For Li4BrCl3 (C2/m), what biaxial strain in the (010) plane gives a minimum direct gap of 5.677 eV within 0.030 eV? Calculations with PBE, done in SIESTA, will tell us. The available settings are -2.4, -1.2, 0, +1.2 and +2.4 %. Any answer therefore has to be one of these values.

At 0 %, the starting point, the calculation yields 5.498 eV.

This is too low, and a single run does not tell us which way to go. So we make a second run, at −1.2 %, which gives 5.662 eV. This result meets the target within the tolerance, so we stopped the search at this point.